Our question is at what biaxial strain in the (10-10) plane the mean nearest-neighbour distance of BaSi2 (CdI2 type) reaches 2.716 Å, allowing a tolerance of 0.001 Å. To answer it, we run calculations with PBEsol in SIESTA. Only -1.5, -0.75, 0, +0.75 and +1.5 % are available as settings for the runs, and any answer must be chosen from among them.

At 0 %, the starting point of the search, the result is 2.710 Å. With a value that is too low, we can use what physics tells us to pick the next setting. In this case stretching a crystal usually moves its atoms apart, which points toward +0.75 %, and that setting gives 2.713 Å. A linear estimate from the last two runs points to roughly +1.50 %. The nearest setting we can use is +1.5 %, which gives 2.717 Å. That result is close enough to the target, 2.716 Å, and the search ends after three runs.

It helps to see the runs side by side, so the table that follows collects them in the order we ran them.

```
strain (%),mean nearest-neighbour distance (Å)
0,2.710
0.75,2.713
1.5,2.717
```